We need the biaxial strain in the (110) plane that brings the in-plane stress of PbSe (rock salt) to 2.15 GPa, within 0.20 GPa. Runs are made with PBEsol in the unnamed code. Results can be obtained only for -2.4, -1.2, +1.2 and +2.4 %.

The first run is at -2.4 %. It gives -2.67 GPa. It is known that more stretching needs more tensile stress. The value is too low, so -1.2 % is the next setting. It gives -1.27 GPa.

A linear estimate puts the target near +1.7 %. The run at +1.2 %, the nearest available, gives 1.15 GPa. By a straight line through the last two results, the target lies at about +2.2 %. Closest setting: +2.4 %. It gives 2.20 GPa. This falls within the tolerance, and the search is done.